Screening crystals that contain arsenic for a chosen band gap

Let's find a crystal among 10 crystals that contain arsenic whose band gap is 0.547 eV, within 0.060 eV. We run GPAW with revPBE on one candidate at a time. These calculations use structures that were relaxed with a different method, PBEsol. The mean atomic mass is known for each crystal on the list:

```
candidate   structure  mean atomic mass (u)
Li4NiPdAs4       C2/m                 49.26
AlGa2As3         Imm2                 65.20
AlGa3As2P2         Cm                 55.99
Zn2SbAsO7        C2/m                 39.95
Ga3As2P        P6_3mc                 65.00
AlAg2Pt2As       P4mm                117.97
BaNi2As2         C2/m                 80.91
GaIn2AsP2        Imm2                 72.71
In4SbAs2P       P-42m                 95.23
In3Sb2As         P3m1                110.48
```

We can use a trend from earlier results: among crystals that contain arsenic, when the mean atomic mass goes up, the band gap mostly goes down. So when the band gap should be smaller, we pick a candidate whose mean atomic mass is higher.

First up is AlGa2As3, with a band gap of 1.074 eV.

The result exceeds the target, so a higher mean atomic mass is needed. BaNi2As2 has 80.91 u and gives 0.000 eV.

A straight line through the last two results puts the target at a mean atomic mass of about 72.91 u. Of the crystals left, GaIn2AsP2 comes closest with 72.71 u, and it gives 0.518 eV.

This result is close enough to 0.547 eV, which makes it the crystal we were after.